Goal: find, among 12 films with (100) faces, a crystal with an ionisation energy of 5.23 eV, within 0.10 eV. We run PBE in VASP on one candidate at a time. Let's start from what we have: the band gap of every candidate, known from earlier calculations.

| candidate | crystal structure | film | band gap (eV) |
|---|---|---|---|
| In5As2P3(100) | Imm2 | 6.4 Å | 0.647 |
| Cd4HgTe5(100) | Imm2 | 9.4 Å | 1.166 |
| LiBeAs(100) | – | 9 Å, Li at the surface | 1.077 |
| Ga2AsP(100) | C2/m | 6.6 Å | 1.528 |
| LiAg3Cl4(100) | C2/m | 6.4 Å | 2.051 |
| ZnCd2Se3(100) | I-4m2 | 8.5 Å | 1.415 |
| YScO3(100) | Pnma | 5.7 Å | 3.111 |
| GeO2(100) | rutile | 4.5 Å | 2.497 |
| GaIn2As3(100) | Imm2 | 4.3 Å | 1.483 |
| ZnSiN2(100) | Pna2_1 | 5.3 Å | 2.149 |
| MgF2(100) | – | 9 Å, F at the surface | 6.369 |
| Sr2TiSnO6(100) | I4/m | 5.7 Å | 2.936 |

Looking at earlier results for films with (100) faces, we see that a larger band gap usually comes with a higher ionisation energy. That tells us where to look. We begin with ZnSiN2(100) and get an ionisation energy of 5.46 eV. The value being too high, the search turns to LiAg3Cl4(100), which has a smaller band gap (2.051 eV). Its calculated value is 5.89 eV. So LiAg3Cl4(100) took us further from the target, even though band gap said otherwise. Band gap is only a rough guide, and the search continues. Since the result is above the target, we pick ZnCd2Se3(100) with its smaller band gap of 1.415 eV. That gives 5.67 eV. Since the result is above the target, we pick LiBeAs(100) with its smaller band gap of 1.077 eV. That gives 4.23 eV. Too low. Next is Cd4HgTe5(100), whose band gap is larger at 1.166 eV, and it gives 5.25 eV. That matches the target of 5.23 eV within the tolerance, so this crystal is the one we wanted.